The task is to find, among 8 films that contain barium, a crystal whose electron affinity is 2.0 eV to within 0.1 eV. The electron affinity is computed with r2SCAN in VASP, one crystal after another. Each crystal structure was first relaxed with PBE, and the calculations started from these geometries. From earlier calculations we have the following values of band gap for the candidates.

```
candidate	crystal structure	film	band gap (eV)
BaRu2As2(101)	I4/mmm	4.0 Å	0.2
BaFe2P2O8(100)	P-1	8.1 Å	0.7
BaSnF6(11-20)	R-3	11.4 Å	5.8
BaCl2(110)	fluorite	10.3 Å	5.5
BaAg2SnSe4(001)	I222	12.9 Å	0.9
BaZnPF(100)	P4/nmm	4.2 Å	1.5
Ba2PbO4(001)	I4/mmm	20.1 Å	1.5
BaSe(110)	rock salt	14.1 Å	2.1
```

Earlier results for films that contain barium show that those with a larger band gap mostly have a smaller electron affinity. We use this to decide which candidate to try next. The first candidate is BaAg2SnSe4(001), and its electron affinity comes out as 4.1 eV. The value exceeds the target. Next is BaCl2(110), with a larger band gap, namely 5.5 eV. The calculation gives 1.0 eV. With the value too low, the next choice is BaSe(110), which has a smaller band gap of 2.1 eV and gives 2.0 eV. So this is the crystal we were looking for.